The question was at which biaxial strain in the (0001) plane the mean nearest-neighbour distance of Sc3AlGa2N6 (P3m1) reaches 2.0103 Å, to within 0.0010 Å. I've tried to answer it with PBE calculations in VASP. Bear in mind that the only settings available for runs are -1.5, 0, +1.5 and +3 %.

A first calculation at 0 % came out at 1.9959 Å. Because stretching a crystal usually moves its atoms apart, a value that is too low tells you which side of the range to search. I therefore went to +1.5 % and got 2.0031 Å. A linear estimate from the last two points puts the target at roughly +3.0 %, so the next run was at +3 %, the closest available setting, giving 2.0099 Å. That falls within the tolerance, so no further runs were needed.